The target is a volume per atom of 21.25 Å³ for LaRu3Pb2 (P6/mmm), within 0.05 Å³. To find the pressure that gives it, runs with SevenNet-l3i5 in SevenNet 0.13.0 were made. Calculations can only be run at 0, 1.5, 3 and 6 GPa.

At 0 GPa, the first run gives 21.51 Å³.

It is known that pressure lowers the volume per atom. As the current value is too high, the next setting is 1.5 GPa, and it gives 21.26 Å³. With this, the search is complete after two runs.